The question is which of these 14 crystals of space group I4_1/amd has a density of 3.49 g/cm³, within 0.20 g/cm³. The density is calculated with PBE in VASP 6.6.1, one candidate at a time. The following list gives the mean atomic mass of each candidate, known in advance.

| candidate | mean atomic mass (u) |
|---|---|
| LiInO2 | 38.4 |
| NaYO2 | 36.0 |
| ScAlAs2 | 55.4 |
| NaScO2 | 25.0 |
| Sn | 118.7 |
| LiMnF4 | 23.0 |
| SrSi2 | 47.9 |
| NaLaO2 | 48.5 |
| Si | 28.1 |
| NaCeO2 | 48.8 |
| Ti2N | 36.6 |
| LaGe2 | 94.7 |
| ZrNbN2 | 53.0 |
| CoCu | 61.2 |

For crystals of space group I4_1/amd, earlier results link a higher mean atomic mass to a higher density in most cases. This is used to pick the next candidate.

The search begins with CoCu, which gives 8.91 g/cm³. The result is above the target, so I moved to a crystal with a lower mean atomic mass, namely LiMnF4 at 23.0 u. It gives 3.26 g/cm³. Drawing a straight line through the last two results gives a mean atomic mass of roughly 24.6 u. The closest remaining match is NaScO2 at 25.0 u, with a result of 3.56 g/cm³. With this result inside the tolerance, the search is complete after three runs.